### Which of the crystals of two elements meets a target density?

Among 11 crystals of two elements, we seek one with a density of 11.54 g/cm³ to within 0.40 g/cm³, calculating the density with EAM in LAMMPS for one candidate at a time. Each candidate is listed below together with its mean atomic mass, which is known beforehand.

| candidate | mean atomic mass (u) |
|---|---|
| NiAg3 (Cu3Au type) | 95.58 |
| CuAu4 (R-3m) | 170.29 |
| NiPt (WC type) | 126.89 |
| Co5Ag2 (R-3m) | 72.92 |
| TiMo (Cmme) | 71.91 |
| TiMo5 (P4/mmm) | 87.94 |
| Co5Pd2 (R-3m) | 72.50 |
| TaMo5 (P4/mmm) | 110.12 |
| TaAl3 (I4/mmm) | 65.47 |
| CoPd3 (C2/c) | 94.55 |
| AgW2 (CdI2 type) | 158.52 |

For crystals of two elements, earlier data suggest that the density is mostly higher where the mean atomic mass is higher, which is used to direct the search.

The initial calculation, for NiPt, returns a density of 16.84 g/cm³.

With the value too high, a lower mean atomic mass is sought, and Co5Pd2 (72.50 u) is selected. It returns 9.69 g/cm³.

From a linear estimate through the last two points, the target should lie at a mean atomic mass of approximately 86.57 u. We therefore calculate TiMo5 (87.94 u), the nearest remaining candidate, obtaining 9.22 g/cm³.

The result for TiMo5 moved away from the target, contrary to the rule of thumb, indicating that the mean atomic mass alone does not determine the outcome. The search therefore continues. With the value too low, a higher mean atomic mass is sought, and TaMo5 (110.12 u) is selected. It returns 11.47 g/cm³.

Agreement with 11.54 g/cm³ is achieved within the tolerance, identifying this crystal as the one sought.